Tuning the lattice parameter a of LiNbO3 (R-3c) through the pressure

The aim is to find the pressure that brings the lattice parameter a of LiNbO3 (R-3c) to 5.1914 Å within 0.0030 Å. We calculate this with PET-OMat-S in UPET. We compute this quantity only at 0, 1.5, 3, 4.5 and 6 GPa.

Starting at 3 GPa, we obtain a value of 5.2081 Å. The value so far is too high. Since pressure usually shortens the lattice parameters, the next run uses 4.5 GPa, which gives 5.1917 Å. With this value inside the tolerance around the target of 5.1914 Å, the search concludes.